## Tuning the lattice parameter a of NbN (rock salt) by pressure

The question is which pressure brings the lattice parameter a of NbN (rock salt) to 4.3790 Å, with a tolerance of 0.0020 Å. It is answered with PBE calculations in ABINIT. Only the following settings can be computed: 0, 2.5, 5, 7.5 and 10 GPa.

Starting at 0 GPa, the result is 4.4226 Å. The value so far is too high. Since pressure usually shortens the lattice parameters, the next setting is 5 GPa, which gives 4.3995 Å. The linear estimate from the last two runs is about 9.4 GPa. The closest setting that can be run is 10 GPa, and it gives 4.3780 Å. The value falls inside the tolerance, which ends the search.